This section describes a search for the biaxial strain in the (0001) plane that brings the volume per atom of Ge4SnTe4S (R3m) to 27.26 Å³, with a tolerance of 0.03 Å³. All runs use rev-vdW-DF2 in VASP 6.6.1. Runs are restricted to the settings 0, +0.8, +1.6 and +2.4 %.

The initial setting is 0 %, for which the calculation gives 27.07 Å³.

So far the result is too low. It is known that stretching a crystal usually gives it more volume. The search is therefore moved to +0.8 %, and 27.28 Å³ is obtained. This result is accepted as within the tolerance, and the search is concluded.